This search finds the share of Al replaced by Zn for which the volume per atom of Al (hcp) equals 15.52 Å³ within 0.10 Å³. Calculations: PBEsol, VASP. Calculations exist for 0, 25, 50, 75 and 100 % and for no other settings.

First run: 25 %, giving 15.97 Å³. This is too high. One run does not show which way to go, so we try 75 %. It gives 14.81 Å³. The linear estimate is about 44 %. We use 50 %, the nearest setting, and obtain 15.48 Å³. That is close enough to 15.52 Å³. The search stops after three runs.

Here are all the runs, in the order they were carried out.

```
share replaced (%)  volume per atom (Å³)
25                                 15.97
75                                 14.81
50                                 15.48
```